The task is to find the strain along [110] under uniaxial stress at which ZnNi (P4/mmm) has a uniaxial stress of −1.245 GPa, to within 0.100 GPa. Calculations with WC, performed in GPAW, provide the answer. Each run must use one of the following settings: -1, -0.5, +0.5 and +1 %.

The run at −0.5 % serves as a starting point and gives −0.641 GPa. It is known that more stretching needs more tensile stress. With the present value too high, the search therefore continues with −1 %, and the result is −1.228 GPa. Since this is within the tolerance, the search is complete.